At what strain along [1-100] under uniaxial stress does the minimum direct gap of Sb3AsSe3 (R3m) come to 1.135 eV, give or take 0.006 eV? This search answers the question with PBE+D3(BJ) calculations run in GPAW 26.7.0. Runs are available at -2.4, -1.2, 0, +1.2 and +2.4 % and at no other settings.

We begin at −1.2 % and obtain 1.119 eV.

The result is lower than wanted. Which way to move is not yet known from one run, so the next calculation is at −2.4 %. It gives 1.085 eV.

Because the last step moved the result away from the target, we go the other way, to 0 %. The result is 1.149 eV.

The search ends without a match. The target of 1.135 eV falls between the results of −1.2 % and 0 %, which are adjacent among the available settings, yet neither comes within the tolerance. Of the two, 0 % is closer, at 1.149 eV, and linear interpolation puts the target near −0.6 %.